Density across crystals of the CsCl type

Which of 15 crystals of the CsCl type gives a density of 2.310 g/cm³? We accept results within 0.300 g/cm³. Calculations use PBEsol in VASP, one candidate at a time. The mean atomic mass is already known for every candidate. It is listed below.

| candidate | mean atomic mass (u) |
|---|---|
| NbMo | 94.4 |
| NaHg | 111.8 |
| NiCu | 61.1 |
| KAu | 118.0 |
| TiMo | 71.9 |
| MgCd | 68.4 |
| KBr | 59.5 |
| NaSi | 25.5 |
| LiBr | 43.4 |
| NaBr | 51.4 |
| SrCa | 63.8 |
| NaPb | 115.1 |
| TlBr | 142.1 |
| ZrZn | 78.3 |
| CsCl | 84.2 |

Among crystals of the CsCl type, a higher mean atomic mass mostly goes with a higher density. This comes from earlier results. It helps us pick the next candidate.

The first candidate is KAu. Its density comes out as 6.744 g/cm³.

Too high. We move to a lower mean atomic mass and try NiCu (61.1 u). The result is 9.360 g/cm³.

With NiCu, the value moved away from the target. This shows that the mean atomic mass is only a rough guide. Since the value is too high, we look for a lower mean atomic mass. LiBr has 43.4 u. It gives 3.472 g/cm³.

Since the value is too high, we look for a lower mean atomic mass. NaSi has 25.5 u. It gives 2.172 g/cm³.

This crystal matches the target within the tolerance. The search is done.